The workflow varies the biaxial strain in the (0001) plane for Al3As2P (P3m1). It stops when the calculated band gap is within 0.01 eV of 1.36 eV. All runs use PBE+D3(BJ) in CP2K. The available settings are limited to -0.5, 0, +0.5 and +1 %.

The search starts at 0 %. The result is 1.40 eV. Since the value is too high, the setting has to change. Which way to change it is unknown after one run. The run at -0.5 % gives 1.36 eV. The result is close enough to the target. The search finishes after two runs.